A screen of crystals of space group P-3m1 by effective electron mass

We looked for a crystal among 11 crystals of space group P-3m1 whose effective electron mass is 0.35 mₑ, with a tolerance of 0.02 mₑ. Each candidate was calculated in turn with r2SCAN in the unnamed code. From earlier calculations we already know the minimum direct gap for every candidate. These values are shown here:

```
candidate	minimum direct gap (eV)
YIn2N3	1.387
YGa2N3	1.821
HfSiO4	4.356
La2YAl3O9	4.029
ScGa2InO6	2.976
La2LuAl3O9	4.147
ScAlAg2O4	2.798
CaCu2Se2	1.174
Mg2SnSe3	1.346
CaCu2Te2	1.505
CaCu2S2	1.621
```

To pick candidates, we used a trend from earlier results for crystals of space group P-3m1. There, a larger minimum direct gap mostly comes with a larger effective electron mass.

We started with Mg2SnSe3, which gives 0.28 mₑ. The result is too low. YGa2N3, with a minimum direct gap of 1.821 eV, is a candidate with a larger minimum direct gap, and it gives 0.34 mₑ. YGa2N3 gives 0.34 mₑ, which meets the target. Altogether this took two runs.